### Screening crystals of space group C2/m for a required shear modulus

We look among 11 crystals of space group C2/m for one with a shear modulus of 144.10 GPa, to within 8.00 GPa. Each candidate is calculated separately with PBE in the unnamed plane-wave code. Earlier calculations give the following values of volume per atom for the candidates:

```
candidate	volume per atom (Å³)
Ca4NbPS8	22.76
Sc4AlN5	10.93
ZrZnO3	13.68
Ta4NbC5	11.22
GaAlSb2	23.87
Cd2P2O7	12.97
ZrTi5N6	10.03
Ta7NbC8	11.22
Sr2HfRuO6	13.17
Cd2Sb2O7	16.32
TiZnO3	11.68
```

Earlier results for crystals of space group C2/m show that those with a larger volume per atom mostly have a lower shear modulus. We use this to guide the choice of the next candidate. First up is Sr2HfRuO6, with a calculated shear modulus of 62.40 GPa. To bring the value up toward the target, we try a smaller volume per atom. Sc4AlN5, at 10.93 Å³, gives 148.08 GPa. That result is within the tolerance, so this crystal is the one sought.